Ga2In2Se3S (P3m1): adjusting biaxial strain in the (0001) plane to obtain a required minimum direct gap

The minimum direct gap of Ga2In2Se3S (P3m1) is to be brought to 1.44 eV, within 0.02 eV, by adjusting the biaxial strain in the (0001) plane. All runs use HSE06@PBE in GPAW 26.7.0. The structures used here are those obtained from an earlier relaxation with PBE+D3(BJ). The runs were restricted to -1.5, -1, -0.5 and 0 %, and no other settings can be evaluated.

The search begins at 0 %, which gives 1.09 eV.

An extreme setting was used for the first run, and the resulting value fell short of the target. The remaining settings all lie on one side of it. Of these, -0.5 % came next and gave 1.22 eV.

A straight line through the last two runs reaches the target at about -1.35 %. The nearest available setting, -1.5 %, gives 1.45 eV.

The value is sufficiently close to the target of 1.44 eV, and the search is complete after three runs.